Which pressure gives Li2TaNbO6 (P4/m) a lattice parameter a of 5.30 Å, within 0.01 Å? This is found by calculation, with PBE in VASP. Runs are possible only at 0, 5, 10 and 20 GPa.

At 0 GPa, the first calculation gives 5.42 Å.

So far the result is too high. It is known that pressure usually shortens the lattice parameters. The search therefore moves to 5 GPa, which gives 5.35 Å.

The last two runs, joined by a straight line, point to about 8.6 GPa. The run is made at 10 GPa, the nearest setting, and gives 5.30 Å.

The result is within the tolerance. The search is complete after three runs.

For reference, the runs above in the order they were made.

| pressure (GPa) | a (Å) |
|---|---|
| 0 | 5.42 |
| 5 | 5.35 |
| 10 | 5.30 |